## Which of the crystals that contain potassium has the wanted minimum direct gap

Which of 11 crystals that contain potassium has a minimum direct gap of 1.21 eV, within 0.20 eV? We calculated the minimum direct gap one candidate at a time with r2SCAN in VASP 6.6.1. All structures were relaxed with PBEsol before these calculations.

We already had the mean atomic mass of each candidate, listed here.

| candidate | mean atomic mass (u) |
|---|---|
| K2BrCl (R-3m) | 48.4 |
| KIO4 (I4_1/a) | 38.3 |
| KAl2TlF8 (Cmmm) | 37.5 |
| KLiTaNbSe6 (R3) | 79.4 |
| K2NaRhF6 (Fm-3m) | 31.8 |
| KNbO3 (R-3) | 36.0 |
| KYF4 (R-3m) | 34.0 |
| K2LiBiCl6 (P4/mmm) | 50.7 |
| K2SnAs2S6 (P-3) | 49.0 |
| K4NbBiCl12 (R-3m) | 49.1 |
| KNa4AuSb2 (R-3m) | 71.4 |

For crystals that contain potassium, earlier results show a smaller minimum direct gap mostly where the mean atomic mass is higher, so this trend guides the search. For K2BrCl, the first candidate, the minimum direct gap is 5.29 eV. Too high, so a higher mean atomic mass was needed next. KNa4AuSb2, with a mean atomic mass of 71.4 u, yields 1.22 eV. With this the target of 1.21 eV is met within the tolerance, and this crystal is the answer.